For In (I4/mmm), the mean nearest-neighbour distance should come to 3.1963 Å, within 0.0010 Å, and the task is to find the strain along [110] under uniaxial stress that does this. Calculations are made with PBEsol in the unnamed plane-wave code. For reference, the settings that can be run are -0.8, 0, +0.8 and +1.6 %. Values in between cannot be computed directly.

Starting at 0 %, the calculation gives 3.1864 Å.

The value so far is too low. Since stretching a crystal usually moves its atoms apart, the next run moves to +0.8 %, which gives 3.1957 Å. This meets the target of 3.1963 Å within the tolerance, which ends the search.